Using r2SCAN in the unnamed plane-wave code, we calculate the surface energy of 10 films that contain cadmium one by one until one reaches 1.315 J/m², within 0.050 J/m². Earlier calculations give the mean nearest-neighbour distance for every candidate, as listed below.

| candidate | crystal structure | film | mean nearest-neighbour distance (Å) |
|---|---|---|---|
| CdSnO3(11-20) | R3c | 8.3 Å | 2.05 |
| CdGeN2(010) | Pna2_1 | 6.9 Å | 1.90 |
| ZnCdTe2(010) | Cm | 6.6 Å | 2.66 |
| InCdAgSe3(010) | Cm | 4.3 Å | 2.55 |
| Cd5Se4S(100) | Imm2 | 8.7 Å | 2.56 |
| CdHg2Te2Se(11-20) | P3m1 | 4.6 Å | 2.68 |
| Mg2CdO3(10-10) | P-3m1 | 8.1 Å | 1.99 |
| ZnCdO2(110) | P4/mmm | 6.9 Å | 2.16 |
| MgCdS2(11-20) | P3m1 | 8.1 Å | 2.42 |
| BaCdPF(100) | P4/nmm | 13.1 Å | 2.60 |

For films that contain cadmium, previous results suggest a simple guide: where the mean nearest-neighbour distance is larger, the surface energy is mostly lower. The candidates are picked with this in mind.

First calculated is ZnCdO2(110), and the result is 0.610 J/m².

The value is too low. A smaller mean nearest-neighbour distance should help, so CdGeN2(010) (1.90 Å) is next. Its result is 1.601 J/m².

A linear estimate through the last two results gives a mean nearest-neighbour distance of about 1.98 Å. Next is Mg2CdO3(10-10), with 1.99 Å, the closest among the remaining candidates. The result is 2.589 J/m².

The rule of thumb fails for Mg2CdO3(10-10), whose result lies further from the target. Something besides the mean nearest-neighbour distance plays a part, and the search continues. Since the result lies above the target, we turn to a crystal with a larger mean nearest-neighbour distance. This is CdSnO3(11-20), at 2.05 Å, and it gives 1.337 J/m².

This is close enough to 1.315 J/m², so this crystal is the answer to the search.